### Band gap of In2Ge2O7 (Fd-3m) as a function of strain along [111] under uniaxial stress

This entry determines the strain along [111] under uniaxial stress at which the band gap of In2Ge2O7 (Fd-3m) reaches 1.073 eV, within 0.004 eV, using PBE calculations in Quantum ESPRESSO. The data cover the settings -1.2, 0, +1.2 and +2.4 % and no others.

The first run, at −1.2 %, gives 1.158 eV. Too high a value at the very first setting, which lies at one end of the range, leaves settings on one side only. Of these, 0 % is tried next and gives 1.126 eV. Drawing a straight line through the two latest results puts the target near +2.0 %. At +2.4 %, the nearest setting, the result is 1.075 eV. That result meets the target of 1.073 eV within the tolerance, so no further runs are needed.